Determination of the biaxial strain in the (001) plane that yields a prescribed minimum direct gap in SnSiO4 (Cmmm)

A sequence of runs with PBE in VASP 6.6.1 is carried out to identify the biaxial strain in the (001) plane at which the minimum direct gap of SnSiO4 (Cmmm) equals 1.57 eV within 0.02 eV. The settings considered here are restricted to 0, +0.8, +1.6 and +2.4 %.

The search is begun at 0 %, where 1.79 eV is found.

The first calculation used the setting at one end of the range and gave a value above the target. The search was accordingly restricted to the remaining side, where +0.8 % yielded 1.67 eV.

From a straight line through the two most recent results, the target is expected at about +1.47 %. The run is made at +1.6 %, the nearest available setting, and gives 1.56 eV.

The target is thus reached within the tolerance, and the search was completed after three runs.